The task is to find which of 11 crystals that contain lutetium has an effective electron mass of 0.173 mₑ, within 0.040 mₑ. The effective electron mass is calculated for one candidate at a time, with LDA in VASP 6.6.1.

Earlier calculations supply the band gap. The table gives it for every candidate.

```
candidate,band gap (eV)
LaLu2YO6 (P-3m1),3.2
Lu2GaInO6 (P-3m1),1.6
LaLuAl2O6 (P-3m1),3.6
LaLuSc2O6 (P-3m1),3.0
LuInN2 (P3m1),0.9
Lu2AlGaO6 (P-6m2),2.8
LuScO3 (P3m1),3.7
La2LuYO6 (Pm),3.9
LuY2ScTa4O16 (C2),3.8
La2LuAlO6 (C2/m),3.7
LuAlO3 (R-3),4.8
```

The candidates are crystals that contain lutetium. For such crystals that contain lutetium, earlier results link a larger band gap with a larger effective electron mass in most cases. The choice relies on this link.

LaLu2YO6 is calculated first. Its effective electron mass is 0.430 mₑ. The result is too high. Next comes LaLuSc2O6, with a smaller band gap of 3.0 eV. Its value is 0.910 mₑ. The value for LaLuSc2O6 lies further off than before. Other things besides the band gap matter. The search proceeds. To bring the value down, a crystal with a smaller band gap is needed. LuInN2, with a band gap of 0.9 eV, gives 0.152 mₑ. The match is found. The search ends here, after three runs.